Aim: the pressure that brings the volume per atom of Mg3SbP (P3m1) to 22.11 Å³, within 0.20 Å³. Method: PBEsol in VASP. The set of settings I can compute is fixed to 0, 2, 4 and 6 GPa, and no other setting can be checked.

Run 1 is at 2 GPa. It gives 21.68 Å³.

The result so far is too low. Since pressure lowers the volume per atom, I move to 0 GPa, which gives 22.47 Å³. Result of the search: no setting qualifies. The target of 22.11 Å³ sits between the values from 0 GPa and 2 GPa, two neighbouring settings, and both miss the tolerance. The best I have is 0 GPa, at 22.47 Å³. A straight line through both results crosses 22.11 Å³ at about 0.9 GPa.